Searching crystals of space group P1 for a given band gap

The aim is to find, among 12 crystals of space group P1, one with a band gap of 1.80 eV, within 0.10 eV. Candidates are calculated one by one with PBEsol in GPAW 26.7.0. The table lists the known mean atomic mass for each candidate.

| candidate | mean atomic mass (u) |
|---|---|
| Si10Ge5C | 41 |
| Si2SnS3O3 | 35 |
| ZrTiSi2O8 | 27 |
| Al10Sb5As4P | 60 |
| Al5SbAs2P2 | 47 |
| Mg4SiGe2SnN8 | 31 |
| Si2As3PO14 | 27 |
| Be2SiGeAs3P | 47 |
| MnReSb8 | 122 |
| Sc2TaNbO8 | 41 |
| Mg2AsP7 | 34 |
| Be2SiGeAsP3 | 36 |

Among crystals of space group P1, a higher mean atomic mass has mostly gone with a smaller band gap in earlier results. The choice follows this trend.

1. The first candidate is Si2As3PO14, with a band gap of 2.75 eV.
2. The result exceeds the target, so a crystal with a higher mean atomic mass follows. Al5SbAs2P2, with 47 u, gives 1.15 eV.
3. Too low. Next comes Si2SnS3O3, with a lower mean atomic mass of 35 u. Result: 1.86 eV.

After three runs, Si2SnS3O3 reaches the target with 1.86 eV.